I wanted to know at which pressure the Drude plasma energy of TiAl (P4/mmm) would come to 5.094 eV, within 0.010 eV. This was worked out with PBEsol calculations in the unnamed plane-wave code. For this question, the available settings were 0, 2, 4, 6 and 8 GPa, and each run used one of these values.

The search began at 0 GPa, with a result of 4.914 eV. Since the first run had been at the end of the available settings and its value was too low, the remaining candidates all lay on one side. Running 4 GPa next gave 5.041 eV. A linear estimate from the last two runs put the target at about 5.7 GPa. The closest setting available was 6 GPa, and the run there gave 5.095 eV. This result was close enough to the target of 5.094 eV, and the search was stopped after three runs.